Finding the pressure at which K2BaGeO4 (I-4) reaches a target band gap

The aim was to find the pressure that brings the band gap of K2BaGeO4 (I-4) to 4.90 eV, within a tolerance of 0.04 eV, on the basis of HSE06@PBE calculations carried out in GPAW. All calculations were carried out on structures that had been relaxed beforehand using PBEsol. Runs can be carried out only at 0, 3, 6 and 12 GPa, with no intermediate settings.

The first run, at 0 GPa, gives 4.50 eV. With the first run placed at one end of the range of settings and its result too low, all remaining candidates lie on a single side. Among them, 3 GPa comes next, and it gives 4.88 eV. Since this is within the tolerance, the search is complete after two runs.